Using VASP 6.6.1 with r2SCAN+rVV10, a series of runs is made to locate the pressure at which the mean nearest-neighbour distance of MoTe2 (P6_3/mmc) matches 2.715 Å to within 0.001 Å. Only the settings 0, 0.5, 1 and 1.5 GPa are available for these runs.

The first run, at 0 GPa, gives 2.724 Å. The value so far is too high. Since pressure usually brings the atoms closer together, the next setting lies on the side this indicates, and 1 GPa gives 2.718 Å. The last two points, joined by a straight line, meet the target at around 1.50 GPa. Taking the nearest available setting, 1.5 GPa, the result is 2.715 Å. The result is within tolerance, which concludes the search.